Problem: at which biaxial strain in the (001) plane does the band gap of AlGa2As2P (Imm2) reach 1.11 eV, within 0.01 eV? We answer this with PBE calculations in Quantum ESPRESSO 7.5. Calculations are available only at the following settings: -1, -0.5, 0, +0.5 and +1 %.

The first run, at 0 %, gives 1.07 eV. One run cannot show whether to increase or decrease the setting, and the value is too low. At +1 % we obtain 1.01 eV.

Next, a straight line through the two latest points suggests about -0.67 %. The nearest available choice, -0.5 %, yields 1.09 eV. Drawing a straight line through the last two points gives an estimate of about -0.88 %. We run the nearest setting, -1 %, and get 1.11 eV. This is within the tolerance, so the search ends.